Our task is to find, among 13 crystals that contain sulfur, a crystal whose density is 4.58 g/cm³, within 0.10 g/cm³. Each candidate is calculated in turn with PET-OMat-S, using UPET 0.3.1. We start from the mean atomic mass of the candidates, known in advance and given in the following table.

```
candidate,mean atomic mass (u)
NiRh2S4 (spinel),56.1
AlGa2InS6 (R3),47.4
Cd3Hg2Se3S2 (R3m),103.9
Sr2CdMoS6 (I4/m),57.6
Pb5SeS4 (Immm),124.3
Nb4FeS8 (F-43m),52.6
Zn2CdHg3Te3S3 (Cm),110.3
ZnGeCS (P3m1),45.5
MgCd3S4 (Cmmm),61.2
Zn5Se3S2 (I-4m2),62.8
Ge3Sn2S5 (C2/m),61.6
MgSO4 (I-4),20.1
Pt6Te5S (Cm),153.4
```

For crystals that contain sulfur, earlier results suggest that mean atomic mass and density mostly rise together. A candidate with a higher mean atomic mass is therefore likely to have a higher density, and we choose accordingly.

We begin with Cd3Hg2Se3S2, for which the calculation gives 6.01 g/cm³. The value lies above the target. Moving to a lower mean atomic mass, we calculate Zn5Se3S2, whose mean atomic mass is 62.8 u, and get 4.70 g/cm³. A straight line through the last two results puts the target at a mean atomic mass of about 59.0 u. Among the crystals left, Sr2CdMoS6 comes nearest, with 57.6 u, and it gives 4.18 g/cm³. Too low, then, and so the next candidate should have a higher mean atomic mass. We take Ge3Sn2S5 (61.6 u) and find 4.60 g/cm³. That is close enough to the target of 4.58 g/cm³, so this crystal is our answer.